Which of the cadmium-doped crystals that contain nitrogen has the wanted change in volume per atom

The search covers 11 cadmium-doped crystals that contain nitrogen. The goal is a change in volume per atom of -0.385 %, within 0.080 %. Each candidate is calculated in turn with PBE in the unnamed code. The candidates and their distances to the site's neighbours from earlier calculations are listed in the table.

| candidate | crystal structure | defect | mean distance to neighbours (Å) |
|---|---|---|---|
| GaIn3N4 | Cm | Cd-doped, +1.2% biaxial strain in the (001) plane, cell of 32 atoms | 2.255 |
| AlGa5N6 | P3m1 | Cd-doped, cell of 48 atoms | 2.166 |
| YInN2 | Imm2 | Cd-doped, cell of 32 atoms | 2.474 |
| AlGaIn2N4 | I-4 | Cd-doped, cell of 32 atoms | 2.218 |
| YSc3Al2N6 | C2 | Cd-doped, cell of 36 atoms | 2.384 |
| Sc4In3N7 | C2/m | Cd-doped, cell of 28 atoms | 2.407 |
| Y3In2N5 | R-3m | Cd-doped, cell of 30 atoms | 2.478 |
| InAlN2 | P3m1 | Cd-doped, +1.5% biaxial strain in the (0001) plane, cell of 36 atoms | 2.218 |
| LiSiNO | Pca2_1 | Cd-doped, cell of 32 atoms | 2.322 |
| AlN | zinc blende | Cd-doped, cell of 54 atoms | 2.164 |
| Sc3In2N5 | C2/m | Cd-doped, cell of 30 atoms | 2.395 |

The candidates are cadmium-doped crystals that contain nitrogen. In earlier results for such crystals, a larger distance to the site's neighbours mostly went with a smaller change in volume per atom. This rule guides the search.

The first calculation, for Cd-doped AlGaIn2N4, gives 2.284 %. The result is above the target, so a crystal with a larger distance to the site's neighbours comes next. This is Cd-doped Sc3In2N5, with 2.395 Å. Its result is 0.329 %. A linear estimate from the last two results gives a distance to the site's neighbours of about 2.460 Å. The nearest remaining candidate is Cd-doped YInN2, with 2.474 Å. Its result is -0.337 %. This is the crystal sought. The search took three runs.